For AlGaIn2Se6 (single layer), the ionisation energy depends on the biaxial strain in its plane. We look for the setting that gives 5.65 eV, within 0.02 eV, using PBEsol in GPAW. The choice is restricted. Runs are possible at 0, +1.5, +3 and +6 %, and not at values in between.

Our first run is at 0 %. It yields 5.41 eV. The opening run, at one extreme of the settings, fell short of the target. Because of this, only settings on one side are left. We try +1.5 % next and obtain 5.54 eV.

The last two runs define a straight line. It meets the target at about +2.8 %, so we take the nearest setting, +3 %. The result is 5.65 eV. That is close enough to 5.65 eV, and we can stop here.